Looking among crystals of space group I-42d for a given band gap

Among 8 crystals of space group I-42d, I want the one whose band gap comes to 0.817 eV within 0.100 eV. The band gap is calculated with r2SCAN in VASP, candidate by candidate. Structure relaxation was done earlier, with PBEsol.

I already have the mean atomic mass for each of them:

```
candidate  mean atomic mass (u)
CdSnP2                     73.3
ZnSnAs2                    83.5
CdSnAs2                    95.2
GaAlN2                     31.2
ZnSnP2                     61.5
GaInN2                     53.1
ZnSnSb2                   106.9
SnO2                       50.2
```

For crystals of space group I-42d, earlier results suggest that the band gap is mostly smaller where the mean atomic mass is higher. I pick candidates on that basis.

The first crystal I calculate is ZnSnAs2, with a band gap of 0.346 eV. Too low. I switch to a lower mean atomic mass, choosing CdSnP2 at 73.3 u: 0.840 eV. It matches 0.817 eV within the tolerance, so this is the crystal I wanted.